The aim here is to find the biaxial strain in the (11-20) plane at which TiB2 (P6/mmm) has a density of 4.656 g/cm³, to within 0.010 g/cm³, using PBEsol in CP2K. We can run calculations at -3, -2, -1 and 0 %, and at no other settings.

The first run, at 0 %, gives 4.576 g/cm³.

So far the value is too low. Since stretching a crystal usually lowers its density, the next run moves to the side that this points to, with -1 %, and gives 4.656 g/cm³. The result falls within the tolerance, which completes the search in two runs.